At what strain along [100] under uniaxial stress does the mean nearest-neighbour distance of YInN2 (C2/m) come to 2.3441 Å (within 0.0005 Å)? To find out, we ran PBEsol calculations in VASP. Only a fixed set of settings is available for runs, namely -2, -1, 0, +1 and +2 %.

The first result, at -2 %, is 2.3416 Å. The value so far is too low. Since stretching a crystal usually moves its atoms apart, the next setting to try is 0 %, and it gives 2.3463 Å.

The last two runs, joined by a straight line, point to about -0.9 %. So we take -1 %, the closest available setting, which gives 2.3443 Å. The target of 2.3441 Å is met within the tolerance, and the search ends here.